We search 13 crystals of space group C2 for a band gap of 4.6 eV, within 0.2 eV. Candidates are calculated one by one with RPBE in GPAW. All crystal structures had been relaxed with PBE before these calculations.

The mean atomic mass of every candidate is known in advance. It is listed below.

```
candidate    mean atomic mass (u)
LaLuTa2O8                    67.0
TaNbN2                       75.5
Mg2WMoO8                     38.0
GeCO4                        24.8
Si4Ge6SnPb                   72.8
TiSi3O8                      21.7
LaYTa2O8                     59.8
TiMoBi2O8                    57.5
SnSiO4                       35.1
TiVSi3Ge                     42.6
Si2Ge3Sn6Pb                  99.5
HfSi2O6                      36.7
Li2TaNbO6                    38.4
```

Earlier results on crystals of space group C2 show mean atomic mass and band gap moving in opposite directions in most cases. So a higher mean atomic mass points to a smaller band gap. We start with HfSi2O6, which gives 5.3 eV. The value is too high. Next comes TiVSi3Ge, whose mean atomic mass is higher, at 42.6 u. It gives 0.0 eV. The last two results, joined by a straight line, point to a mean atomic mass of about 37.5 u. Nearest among the remaining crystals is Mg2WMoO8, with 38.0 u. Its result is 3.3 eV. This search found nothing. The target was 4.6 eV. Read with the search rule, the results so far put the mean atomic mass of the wanted crystal between 36.7 u and 38.0 u. No remaining candidate has a mean atomic mass in that range. The nearest result was 5.3 eV, for HfSi2O6.